Question: which biaxial strain in the (001) plane gives Ti2Al2RhRu3 (P4/mmm) an in-plane stress of 8.16 GPa, to within 0.80 GPa? Runs with VASP at the PBE level settle it. The calculations are limited to -2, -1, +1 and +2 %.

The first run, at −2 %, gives −8.70 GPa. −1 % is run next, because the value is too low and more stretching needs more tensile stress. It gives −4.30 GPa. A linear estimate from the last two runs puts the target at about +1.8 %, so we run the closest setting, +2 %, and get 7.76 GPa. The result is within tolerance, which ends the search after three runs.